Among 9 crystals that contain sulfur, we are looking for one with a basal-plane lattice thermal conductivity at 300 K of 10.27 W/(m K), within 1.00 W/(m K). We compute the basal-plane lattice thermal conductivity at 300 K for one crystal after another, using PET-MAD-S 1.6 in UPET 0.3.1.

To guide the choice we have the mean atomic mass for all candidates, as listed here.

```
candidate,structure,mean atomic mass (u)
ZnS,wurtzite,48.72
SrCaS2,P4/mmm,47.95
Zn4Te2SeS,P3m1,78.47
ZnBeS2,R3m,34.63
RbBiS2,R-3m,89.64
BeHgS2,P3m1,68.43
MgZn4S5,I-4m2,44.61
Ba3SeS2,P-3m1,92.51
ZnS,P6_3mc,48.72
```

Among crystals that contain sulfur, earlier results show that a higher mean atomic mass mostly comes with a lower basal-plane lattice thermal conductivity at 300 K. This guides which candidate we try next.

We start with RbBiS2, and its basal-plane lattice thermal conductivity at 300 K comes out as 1.48 W/(m K). With the value below the target, Zn4Te2SeS is tried next for its lower mean atomic mass of 78.47 u. The result is 10.00 W/(m K). So this crystal is the one we wanted, and we are done.